For Si11Sn (Cm), the strain along [001] under uniaxial stress is varied until the mean nearest-neighbour distance comes to 2.3626 Å within 0.0010 Å. Method: PET-OMAD-S, program: UPET. Calculations can be carried out at -2.25, -1.5, -0.75 and 0 % and at no other settings.

At 0 %, 2.3647 Å is obtained. Because stretching a crystal usually moves its atoms apart, and the value obtained so far is too high, the search was moved to -0.75 %. This run gave 2.3595 Å. No available setting reaches 2.3626 Å within the tolerance. The target falls between the results at -0.75 % and 0 %, two neighbouring settings. Of these, 0 % is closer, with 2.3647 Å. A linear estimate between the two results places the target at about -0.30 %.